# Pressure as a means of setting the change in volume per atom of RuMoN2 (R-3m)

Calculations with r2SCAN, run in GPAW, are used to locate the pressure at which the change in volume per atom of RuMoN2 (R-3m) comes to -2.32 %, with a tolerance of 0.08 %. Calculations are available at 2, 4, 6 and 8 GPa and at no other settings.

We begin at 6 GPa, where the calculation yields -1.74 %.

This is too high. Since a single run does not show in which direction to move, a second run is made at 8 GPa. It gives -2.29 %.

This lies within the tolerance of the target, and the search ends after two runs.